The aim is to find which of 12 crystals that contain tantalum has a minimum direct gap of 1.3 eV, within 0.1 eV. The minimum direct gap is calculated with PBE in CP2K, one candidate at a time.

Previous calculations supply the mean nearest-neighbour distance of all candidates, as shown in the table below.

| candidate | mean nearest-neighbour distance (Å) |
|---|---|
| YTaSi2O8 (I-4m2) | 1.73 |
| ScTaGe2O6 (Fm-3m) | 2.15 |
| YTaO4 (Pmn2_1) | 1.94 |
| ScTaO4 (Pmn2_1) | 1.91 |
| LiTaO3 (R-3c) | 1.99 |
| Ta3VO10 (P-4) | 1.79 |
| LaLuTa2O8 (C2) | 1.97 |
| Ba2ScTaO6 (P4/mmm) | 2.18 |
| YTaPb2O6 (Pmm2) | 2.07 |
| Ta2PbAs2O9 (I4/mmm) | 2.04 |
| LiTaNbHO6 (R3) | 1.76 |
| TaInC2 (P6_3mc) | 2.06 |

Earlier results for crystals that contain tantalum show that those with a larger mean nearest-neighbour distance mostly have a smaller minimum direct gap. This trend guides the choice of the next candidate.

1. We begin with YTaPb2O6, for which the calculation gives 2.5 eV.
2. Since the last result is too high, Ba2ScTaO6 is chosen next for its larger mean nearest-neighbour distance of 2.18 Å. The calculation gives 1.3 eV.

This crystal is therefore the one that was looked for, and the search ends here.